### Pd2Pt2SiGe (Cm): finding the strain along [010] under uniaxial stress that gives the wanted transverse strain

This page records a search for the strain along [010] under uniaxial stress that brings the transverse strain of Pd2Pt2SiGe (Cm) to 0.5 % (tolerance 0.1 %), using PBEsol in the unnamed code. The only settings available for runs are -2.4, -1.2, +1.2 and +2.4 %.

I started at -2.4 %, which gives 1.0 %.
The result so far is too high. Since a crystal that is stretched in one direction usually shrinks across it, I moved to +1.2 %, which gives -0.5 %.
Drawing a straight line through the last two results puts the target near -1.2 %. So next is -1.2 %, giving 0.5 %.
The target of 0.5 % is met within the tolerance, and the search stops.